**Effect of pressure on the mean nearest-neighbour distance of LiAu2Sb2 (I4/mmm)**

This search finds the pressure that brings the mean nearest-neighbour distance of LiAu2Sb2 (I4/mmm) to 2.915 Å, with a tolerance of 0.002 Å. All runs were done with PET-OMat-S in UPET. Keep in mind that the calculations are available at 0, 0.5, 1, 1.5 and 2 GPa and at no other settings.

A first calculation at 0 GPa returns 2.946 Å.

The current value is too high, and pressure usually brings the atoms closer together. This points to 1 GPa as the next setting. The run gives 2.929 Å.

From a linear estimate through the last two points, the target should be reached at roughly 1.82 GPa. Running at the nearest setting, 2 GPa, gives 2.916 Å.

That meets the target within the tolerance, which ends the search after three runs.